A target minimum direct gap among crystals that contain oxygen

One candidate at a time, LDA runs in GPAW look for a crystal among 12 crystals that contain oxygen with a minimum direct gap of 3.65 eV, within 0.10 eV. Structures come from an earlier relaxation with PBEsol. Already known for all candidates is the mean atomic mass:

| candidate | structure | mean atomic mass (u) |
|---|---|---|
| AlGaO3 | R3c | 29 |
| In2O3 | Pbcn | 56 |
| LiClO4 | P4_2/nmc | 18 |
| Zn3SnO4 | Cm | 47 |
| ZrHfGe2O6 | Pmm2 | 51 |
| NbPb2BiO6 | Amm2 | 81 |
| TiO2 | P4_12_12 | 27 |
| SrZrO3 | Pnma | 45 |
| Al3GaO6 | Pm | 25 |
| LaYGa2O6 | I-42m | 46 |
| ScAl3O6 | R3 | 22 |
| HfSiO4 | P2 | 45 |

Earlier results for crystals that contain oxygen show that a higher mean atomic mass mostly goes with a smaller minimum direct gap, which guides the choice.

ScAl3O6 comes first. Its minimum direct gap is 5.17 eV. The result is too high. Next comes HfSiO4, whose mean atomic mass is higher (45 u). It gives 4.56 eV. A straight line through the two latest results reaches the target at a mean atomic mass of about 79 u. Next is NbPb2BiO6, the closest left at 81 u, giving 1.71 eV. A straight line through the last two results puts the target at a mean atomic mass of about 56 u. Of those left, In2O3 comes nearest (56 u) and gives 0.88 eV. Against the rule of thumb, In2O3 lands further from the target. The mean atomic mass alone does not decide the result, and the search continues. To go up, the next choice is LaYGa2O6, whose mean atomic mass of 46 u is lower. It gives 3.66 eV. This is the crystal that was wanted, and the search ends.